Which of 11 crystals that contain molybdenum had a longitudinal speed of sound of 5.8 km/s, within 0.1 km/s? The longitudinal speed of sound was calculated for one candidate at a time with PBEsol in the unnamed plane-wave code.

For each candidate, the volume per atom was known from previous calculations. These values are collected in the following table.

```
candidate,structure,volume per atom (Å³)
WMoSiGe,P3m1,15.1
NbMoGe4,P4/mmm,15.4
ZrTa2MoSi2,Fmm2,16.1
NbMoSi4,P4/mmm,13.8
AgMo3,P4/mmm,15.7
TaW12Mo,P-1,15.8
TaMo2N3,R32,10.2
Mo2BAs,P-6m2,13.2
TiTaMo2,Cmm2,16.0
W2MoC3,P-6m2,10.2
TaMoN2,Pmma,10.1
```

Earlier results for crystals that contain molybdenum showed that those with a larger volume per atom mostly had a lower longitudinal speed of sound, and this guided the choice.

1. The search began with TiTaMo2, which gave 5.3 km/s.
2. Since the value was below the target, WMoSiGe was tried next, with a smaller volume per atom of 15.1 Å³. The result was 5.9 km/s.

This crystal met the target, and the search ended there.